## Finding the biaxial strain in the (110) plane at which RuSn2 (I4/mcm) reaches a target strain normal to the plane

Calculations with BEEF-vdW in VASP are used to find the biaxial strain in the (110) plane at which the strain normal to the plane of RuSn2 (I4/mcm) equals 1.478 % within 0.100 %. The available settings are -2, -1, +1 and +2 %. No other setting can be run.

At -1 %, the first calculation gives 0.712 %.

It is known that a crystal that is stretched in a plane usually gets thinner across it. Because the current value is too low, the next run used -2 % and obtained 1.446 %. Since the result is within the tolerance, the search ends.